### GaP (zinc blende): pressure required for a given minimum direct gap

We look for the pressure at which GaP (zinc blende) has a minimum direct gap of 2.768 eV, within 0.010 eV. The runs use G0W0@PBEsol in VASP 6.6.1. Before these calculations, the structures were relaxed with PBEsol. Admissible settings: 0, 0.5, 1 and 2 GPa. No intermediate values can be computed.

First run: 1 GPa, result 2.839 eV. Since the value exceeds the target and one run gives no direction, the next run is at 0.5 GPa. The result is 2.787 eV. The value moved toward the target but did not reach it. Going further, to 0 GPa, gives 2.735 eV. No setting meets the tolerance. The target 2.768 eV lies between the results for 0 GPa and 0.5 GPa, which are neighbours, but neither result is close enough. The closest is 0.5 GPa, with 2.787 eV. A straight line between the two results reaches the target at about 0.32 GPa.